A screen of crystals of space group P6_3/mmc for a given maximum zone-centre phonon frequency without LO shift

Here we have 14 crystals of space group P6_3/mmc. We want one whose maximum zone-centre phonon frequency without LO shift is 903 cm⁻¹, give or take 20 cm⁻¹. The runs use r2SCAN in the unnamed code, one candidate at a time.

We already have the mean nearest-neighbour distance for all candidates from earlier calculations. They are listed below.

\begin{tabular}{lr}
\hline
candidate & mean nearest-neighbour distance (Å) \\
\hline
Sc2Ge & 2.83 \\
Hf2SnC & 2.47 \\
CaGa2 & 2.76 \\
LiYO2 & 1.90 \\
CaCuSb & 2.80 \\
YAgO2 & 2.11 \\
CoAgO2 & 1.96 \\
Nb2SnC & 2.40 \\
Na3Sb & 3.12 \\
La2Sn & 3.34 \\
CaCuAs & 2.64 \\
ScN & 2.14 \\
YN & 2.32 \\
SiGe3C2 & 2.23 \\
\hline
\end{tabular}

The mean nearest-neighbour distance helps us here. In earlier results for crystals of space group P6_3/mmc, crystals with a larger mean nearest-neighbour distance mostly had a lower maximum zone-centre phonon frequency without LO shift.

We begin with Nb2SnC and obtain 622 cm⁻¹. This is too low. So we pick a crystal with a smaller mean nearest-neighbour distance: LiYO2, with 1.90 Å. It gives 895 cm⁻¹. It is within the tolerance, so the search ends with this crystal.